A crystal of required elastic constant C13, sought among crystals that contain cadmium

Among 11 crystals that contain cadmium, one is sought whose elastic constant C13 lies within 2 GPa of 81 GPa. The elastic constant C13 is obtained candidate by candidate from PET-OMat-S calculations in UPET 0.3.1.

The mean nearest-neighbour distance of each candidate is known from earlier calculations and is listed below.

| candidate | structure | mean nearest-neighbour distance (Å) |
|---|---|---|
| Cd2GePbAs4 | I-4 | 2.57 |
| Mg2CdCo3O6 | P3m1 | 2.16 |
| Zn2Cd2Te3Se | P3m1 | 2.68 |
| InCd2CuS4 | I-42m | 2.42 |
| TiCdBi2 | R-3m | 3.00 |
| CdSnSb2 | P3m1 | 2.85 |
| Cd3SeS2 | P-3m1 | 2.78 |
| Mg2ZnCdO4 | R-3m | 2.18 |
| CdSnSbN | P3m1 | 2.34 |
| Cd5Hg2S7 | R3m | 2.57 |
| Mn6Cd2CN | P4/mmm | 2.16 |

Earlier results for crystals that contain cadmium show that those with a larger mean nearest-neighbour distance mostly have a lower elastic constant C13. This guides the choice of candidate.

For Zn2Cd2Te3Se, the first candidate, the elastic constant C13 comes out at 25 GPa.

The value lies below the target, so Mg2CdCo3O6, whose mean nearest-neighbour distance of 2.16 Å is smaller, is calculated next, giving 96 GPa.

A straight line through the last two results puts the target at a mean nearest-neighbour distance of about 2.27 Å. Of the candidates left, CdSnSbN comes nearest (2.34 Å), and it gives 29 GPa.

Linear estimation from the last two results points to a mean nearest-neighbour distance near 2.20 Å. Mg2ZnCdO4, whose mean nearest-neighbour distance is 2.18 Å, is the closest left, and it gives 82 GPa.

With the target of 81 GPa met within the tolerance, the search ends here, after four runs, with this crystal.